# A search among crystals of space group Amm2 for a given band gap

To find a crystal among 8 crystals of space group Amm2 whose band gap equals 2.4 eV within 0.1 eV, we calculated the band gap candidate by candidate using PW91 in VASP. The crystal structures used in these calculations had been relaxed beforehand with PBE.

As a guide to the search, the table below lists the mean atomic mass of each candidate, which is already known.

```
candidate     mean atomic mass (u)
Zr2HfSiO8                     43.1
TaNbN2                        75.5
ZrWSi2Ge2                     79.4
Sn2Pb4TeSeS4                 116.8
SrZrO3                        45.4
Zr2HfGeO8                     46.8
Y2Al2SiGe                     55.4
BaSrTa2O6                     68.3
```

Earlier results for crystals of space group Amm2 show that those with a higher mean atomic mass mostly have a smaller band gap, and this trend guided the choice among the candidates.

The first candidate, BaSrTa2O6, gives a band gap of 0.0 eV. This is below the target, so we turned to a crystal with a lower mean atomic mass, namely SrZrO3 (45.4 u), which gives 3.4 eV. A straight line through the last two results puts the target at a mean atomic mass of about 52.1 u. Of those left, Y2Al2SiGe comes nearest (55.4 u), and it gives 0.0 eV. Going by a linear estimate through the last two results, the target lies at a mean atomic mass near 48.3 u. Among the remaining crystals, Zr2HfGeO8 is closest with 46.8 u, and it gives 2.4 eV. With agreement within the tolerance, this crystal is the one sought, found after four runs.